At which pressure does the density of CdHgSeS (R3m) reach 6.88 g/cm³, within 0.02 g/cm³? Calculations with Stillinger-Weber in LAMMPS answer this. The possible settings are 0, 1, 2 and 4 GPa. Values between them were not calculated.

A first calculation at 0 GPa yields 6.66 g/cm³. The result so far was too low. Since pressure raises the density, the next run used 2 GPa. It gave 6.89 g/cm³. The value is within the tolerance of the target, so the search stopped. Between the runs, an interpolation puts exactly 6.88 g/cm³ at about 1.91 GPa.